The question considered here is the biaxial strain in the (001) plane at which BaZr2PbO6 (P4/mmm) attains a strain normal to the plane of −0.494 %, with a tolerance of 0.050 %. Calculations with LDA, carried out in SIESTA, are used to answer it. Calculations are available only at -1, -0.5, +0.5 and +1 %.

The first run, at −1 %, gives 0.539 %. A crystal that is stretched in a plane usually gets thinner across it, as is known. As the value so far is too high, the search continues with −0.5 %, which produces 0.266 %. On a linear estimate from the last two points, the target would be met at about +0.89 %. A run at +1 %, the nearest setting available, gives −0.492 %. This is within the tolerance of the target, and the search ends here.